**Screening films with (010) faces that contain phosphorus by electron affinity**

Among 14 films with (010) faces that contain phosphorus, we look for a crystal whose electron affinity equals 4.869 eV within 0.070 eV. Each candidate is calculated in turn with PBEsol in Quantum ESPRESSO.

The following table gives the band gap of each candidate as obtained in earlier calculations.

\begin{tabular}{lrrr}
\hline
candidate & crystal structure & film & band gap (eV) \\
\hline
Al3SbAsP(010) & Cm & 8.2 Å & 0.981 \\
Al2Ga2SbAsP2(010) & Cm & 10.0 Å & 0.605 \\
Al3Ga2AsP4(010) & Cm & 5.8 Å & 0.342 \\
B4PN3(010) & Cm & 5.4 Å & 2.544 \\
Al3Ga2P4N(010) & Cm & 7.4 Å & 1.412 \\
Ga4InAs2P3(010) & Cm & 5.9 Å & 0.278 \\
Na3PN2O6(010) & Imm2 & 10.5 Å & 2.376 \\
GaPN2O(010) & Cm & 13.2 Å & 2.872 \\
Al6SbAs3P2(010) & Cm & 18.1 Å & 0.615 \\
GaInAsP(010) & Pm & 14.2 Å & 0.950 \\
Ga6As5P(010) & Cm & 6.0 Å & 0.196 \\
Bi4PClO4(010) & C2/m & 7.7 Å & 1.003 \\
Al2GaAs2P(010) & Imm2 & 17.8 Å & 0.886 \\
Al2GaP2N(010) & – & 12 Å, N at the surface & 0.744 \\
\hline
\end{tabular}

Earlier results for films with (010) faces that contain phosphorus show that those with a larger band gap mostly have a smaller electron affinity, and this trend guides the choice among the candidates.

Starting with Al6SbAs3P2(010), we find an electron affinity of 4.518 eV. The value falls short of the target, and we choose Ga6As5P(010), whose band gap is smaller at 0.196 eV. It gives 4.891 eV. This crystal therefore matches the target of 4.869 eV, and the search stops after two runs.